The question was which biaxial strain in the (0001) plane brings the volume per atom of Ta6C2N (P312) to 13.831 Å³, give or take 0.020 Å³. I answered it with MACE-MPA-0 runs in MACE. The calculations can only be done at -1.5, -0.75, 0, +0.75 and +1.5 %, so those are the values to pick from.

The starting point was −1.5 %, which gave 13.611 Å³.

We are too low at this point. It is known that stretching a crystal usually gives it more volume. That points to 0 %, which gives 13.819 Å³. This lies within the tolerance of the target. The search took two runs.